At which biaxial strain in the (001) plane does the band gap of Ba2HfTiO6 (Pmm2) come to 2.380 eV, within 0.010 eV? Calculations with PBE, performed in SIESTA, are used to answer this. Prior to these calculations, all structures were relaxed with PBEsol. Only the following settings can be evaluated: -2.4, -1.2, 0, +1.2 and +2.4 %.

At +1.2 %, the initial run gives 2.311 eV. Since the result falls short of the target and the direction is not yet known, a further run is made at +2.4 %, giving 2.253 eV. The linear estimate based on the last two runs is approximately -0.2 %. The closest setting that can be used is 0 %, and it yields 2.376 eV. This satisfies the tolerance, and the search is concluded.